## Setting the product of resistivity and mean free path of TiAl (P4/mmm) by pressure

The aim here is to find the pressure at which TiAl (P4/mmm) has a product of resistivity and mean free path of 8.39 ×10⁻¹⁶ Ω m², give or take 0.02 ×10⁻¹⁶ Ω m². Each run uses PBEsol in the unnamed code. Runs can be done only at 0, 2, 4, 6 and 8 GPa, and at no other settings.

First up is 0 GPa, giving 8.67 ×10⁻¹⁶ Ω m².

Run one used an extreme setting, and its value was too high. That leaves settings on one side only, and 2 GPa comes next, giving 8.54 ×10⁻¹⁶ Ω m².

A straight line through the last two runs reaches the target at about 4.3 GPa. The nearest available setting is 4 GPa, which gives 8.39 ×10⁻¹⁶ Ω m².

That falls within tolerance, which finishes the search in three runs.